For Na3PS4 (P-42_1c), the aim was to find the pressure at which the electronic permittivity reaches 4.73, to within 0.03. The calculations were made with LDA in VASP. The calculations can only be carried out at 0, 1.5, 3 and 6 GPa, so the answer is limited to these settings.

I began at 0 GPa, which gave 4.56. 3 GPa was tried next, because the first run, made at the end of the range of settings, gave a value that was too low and left candidates on one side only. It gave 4.86. A linear estimate from the last two runs places the target at about 1.7 GPa. I ran the nearest available setting, 1.5 GPa, and obtained 4.72. As this is within the tolerance, no further runs were needed. The search took three runs in total.

Below is a table of all the runs mentioned, kept in their original order.

\begin{tabular}{lr}
\hline
pressure (GPa) & electronic relative permittivity \\
\hline
0 & 4.56 \\
3 & 4.86 \\
1.5 & 4.72 \\
\hline
\end{tabular}